Sought is the biaxial strain in the (001) plane at which ZrHf3C2N2 (C2/m) has a strain normal to the plane of −1.1 % (within 0.1 %). Calculations with PBE in VASP are used for this. Runs can be performed at the following settings only: -2.4, -1.2, +1.2 and +2.4 %.

A first run at −2.4 % gives 1.3 %.

Because a crystal that is stretched in a plane usually gets thinner across it, a value that is too high indicates on which side the next setting should lie. The setting +1.2 % was taken and yielded −0.6 %.

A straight line through the last two runs reaches the target at about +2.1 %. The nearest available setting, +2.4 %, gives −1.1 %.

The result lies close enough to the target, and no further runs are needed. In total, three runs were made.

The table below lists every run described above, in the order in which it was performed.

```
strain (%),normal strain (%)
-2.4,1.3
1.2,-0.6
2.4,-1.1
```